Screening of crystals that contain gallium with respect to bulk modulus

Which of 13 crystals that contain gallium has a bulk modulus of 55 GPa, within 5 GPa, was determined by calculating the bulk modulus of the candidates one by one with PET-MAD-S 1.6 in UPET 0.3.1.

The following table lists the candidates together with their formation energy, taken from earlier calculations.

| candidate | structure | formation energy (eV/atom) |
|---|---|---|
| AlGaIn2Sb4 | Pmm2 | -0.23 |
| GaIn4P5 | Imm2 | -0.39 |
| Al2GaIn2P5 | R3m | -0.52 |
| Al2Ga2SbAs3 | C2 | -0.44 |
| GaInAs2 | P-4m2 | -0.39 |
| AlGaSbP | Pmm2 | -0.36 |
| Al2GaBiAs2 | I-4m2 | -0.30 |
| KNa3Ga6 | I4mm | -0.17 |
| GaIn4Sb5 | Cm | -0.23 |
| AlGa3In4N8 | P-4 | -0.47 |
| Ga4In4As3P5 | P1 | -0.41 |
| AlGaSbP | Cm | -0.37 |
| YSc4GaN6 | Cmmm | -1.76 |

Among crystals that contain gallium, a higher formation energy has been found in earlier results to go mostly with a lower bulk modulus, and the selection was guided accordingly.

Initially, AlGa3In4N8 was calculated, and its bulk modulus was found to be 164 GPa.

This result is too high, so a crystal with a higher formation energy was chosen next: KNa3Ga6, whose formation energy is -0.17 eV/atom. It gave 31 GPa.

Since the value fell short of the target, GaIn4P5, with a lower formation energy of -0.39 eV/atom, was calculated next, yielding 66 GPa.

Fitting a straight line to the last two results pointed to a formation energy of about -0.32 eV/atom. Next was Al2GaBiAs2, with -0.30 eV/atom, the nearest available. Result: 58 GPa.

With this value, the crystal sought was found, and no further candidates were examined.